## Selection from crystals of three elements by transverse speed of sound

Among 14 crystals of three elements, one with a transverse speed of sound of 4.79 km/s, within 0.10 km/s, was to be found. Candidates were calculated one at a time with PET-MAD-S 1.6 in UPET.

From earlier calculations, the following values of volume per atom are available for the candidates:

```
candidate  structure  volume per atom (Å³)
Nb3WSi2           C2                15.761
Li2AlAg        F-43m                15.452
CsKCl2          Cmcm                35.866
AlGa4Sb5         R3m                29.035
MoTeO6          P4mm                13.712
HfTiGe2         Pmma                17.177
HfNb5N6          R32                10.816
Zr2HfN3       P2_1/m                11.995
Al5P4N          Imm2                18.088
ZnGeSe2         R-3m                20.533
NbMoAs4           Cm                17.793
TaNbMo3           Cm                16.598
Cu2PtRh         P4mm                13.116
ScAlN2          R-3m                 9.745
```

The candidates were chosen with the help of earlier results for crystals of three elements, in which a larger volume per atom mostly goes together with a lower transverse speed of sound.

A value of 1.61 km/s was obtained for CsKCl2, the first candidate.

To bring the result up, Al5P4N was taken next, as its volume per atom of 18.088 Å³ is smaller. It gave 4.83 km/s.

This agrees with the target of 4.79 km/s within the tolerance, and the search was concluded with this crystal. In total, two runs were made.